Which biaxial strain in the (100) plane gives In2CuTe4 (I-4) a density of 6.150 g/cm³, within 0.007 g/cm³? Runs with PBEsol in GPAW settle this. We may carry out runs at -1, 0, +1 and +2 % and at no intermediate or additional settings.

We start at 0 % and obtain 6.202 g/cm³. So far the result is too high, and stretching a crystal usually lowers its density. This points to +1 %, where we obtain 6.154 g/cm³. This falls within the tolerance, which ends the search.